Tuning the strain normal to the plane of Zr2HfTiO8 (C222) by biaxial strain in the (010) plane

The question here is the biaxial strain in the (010) plane at which the strain normal to the plane of Zr2HfTiO8 (C222) comes to 2.1 %, within 0.4 %. It is answered by calculations with MACE-MPA-0 in MACE 0.3.16. Calculations can be done at -3, -1.5, +1.5 and +3 % and at no other setting.

The first value, obtained at -3 %, is 4.1 %.

It is known that a crystal that is stretched in a plane usually gets thinner across it. With the current value too high, the search continues at +1.5 %, which yields -1.8 %.

A straight line through the two latest results crosses the target near -1.5 %. The closest available setting is -1.5 %, and it yields 1.9 %.

With this value the target of 2.1 % is met, and no further run is needed.

For reference, the runs are listed below in the sequence in which they were performed.

| strain (%) | normal strain (%) |
|---|---|
| -3 | 4.1 |
| 1.5 | -1.8 |
| -1.5 | 1.9 |